### The pressure at which AlGa2P3 (I-4m2) attains a specified band gap

This brief records a search for the pressure that brings the band gap of AlGa2P3 (I-4m2) to 1.476 eV, to within 0.008 eV, using LDA as implemented in Quantum ESPRESSO 7.5. The geometries were not optimised in these runs but taken from relaxations performed with PBE. Calculations are available only at the following settings: 0, 2, 4 and 8 GPa.

At 0 GPa, the initial calculation yields 1.524 eV. An extreme setting was used for the first run, and the resulting value exceeded the target. The remaining settings all lie on one side of it. Of these, 4 GPa came next and gave 1.435 eV. A linear estimate from the last two results places the target near 2.2 GPa. At 2 GPa, the closest setting available, the value is 1.478 eV. With this result inside the tolerance, the search stops.